**Finding the thickness of a film with (11-20) faces that gives CdZnS2 (R3m) the wanted minimum direct gap**

I looked for the thickness of a film with (11-20) faces at which CdZnS2 (R3m) has a minimum direct gap of 2.263 eV, allowing 0.008 eV either way, using r2SCAN in GPAW. Only the settings 5.9, 7.9, 9.9 and 11.8 Å can be run, and no values in between.

The first run, at 9.9 Å, gave 2.318 eV. Since the value was too high and the direction was not yet known, I made a second run at 5.9 Å, obtaining 2.435 eV. The last step went the wrong way, so the next run was on the other side, at 11.8 Å. It gave 2.266 eV. As this is within the tolerance, no further runs were needed. The search took three runs in total.